At which biaxial strain in the (001) plane does the in-plane stress of HfO2 (P2_1/c) come to -8.50 GPa, within 0.80 GPa? This was determined from PW91 calculations in SIESTA 5.4.2. Within this study, runs can be made at -2, -1, +1 and +2 % and at no other setting.

Starting from +1 %, we obtain 4.00 GPa. At this stage the result was too high. It is known that more stretching needs more tensile stress, so -1 % was chosen next, giving -3.78 GPa. At -2 %, the setting closest to the linear estimate of -2.2 %, the result is -8.03 GPa. After three runs, the setting -2 % gives -8.03 GPa, which meets the target of -8.50 GPa.